At what strain along [001] under uniaxial stress is the volume per atom of Si5GeN8 (Pm) equal to 10.590 Å³, within 0.005 Å³? We settle this with PET-MAD-S 1.6 calculations in UPET. Only the settings -2.25, -1.5, -0.75 and 0 % can actually be computed here.

Starting at −1.5 %, we obtain 10.628 Å³.

We are too high at the moment. Recall that stretching a crystal usually gives it more volume. Following that, we try −2.25 % next, which gives 10.593 Å³.

So −2.25 % does it, with 10.593 Å³. That took two runs.